Can one of 15 crystals of three elements reach a maximum instantaneous d-shell moment of 1.74 μB? A match within 0.02 μB counts. We test candidates one after another with PBEsol+DMFT, run in w2dynamics 1.1.5 on the bands of Quantum ESPRESSO 7.5. The crystal structures were relaxed beforehand with a different method, r2SCAN. The calculations assume a paramagnet at 600 K. The maximum lasting d-shell moment of every candidate is already known from earlier calculations. Here they are.

| candidate | max. lasting moment of a d shell (μB) |
|---|---|
| CaCo2Ge2 (I4/mmm) | 0.11 |
| NbSi3C4 (P3m1) | 0.14 |
| NiAuSn2 (P-3m1) | 0.06 |
| V2GaC (R-3m) | 0.16 |
| LiNbSe3 (R3c) | 0.00 |
| MnFe2Pt5 (I4/mmm) | 4.03 |
| NbMoN (P4/nmm) | 0.07 |
| Hf3TiN4 (Pmmm) | 0.17 |
| BaRuO3 (cubic perovskite) | 1.09 |
| NbGaO2 (R-3m) | 0.09 |
| NiWO4 (P2/c) | 1.84 |
| Ti3GaN2 (P6_3/mmc) | 0.12 |
| NbAl5Rh4 (P4/mmm) | 0.08 |
| SrNi3O4 (P4/mmm) | 1.83 |
| TiAlCu (Imma) | 0.54 |

The choice follows a trend seen in earlier results for crystals of three elements. In these crystals, the maximum instantaneous d-shell moment mostly rises with the maximum lasting d-shell moment. A larger maximum lasting d-shell moment usually means a larger maximum instantaneous d-shell moment. For CaCo2Ge2, the first candidate, the maximum instantaneous d-shell moment is 1.39 μB. That is too low. So the next crystal should have a larger maximum lasting d-shell moment. We pick TiAlCu, with 0.54 μB. It gives 1.72 μB. That matches the target of 1.74 μB. The search ends here, after two runs.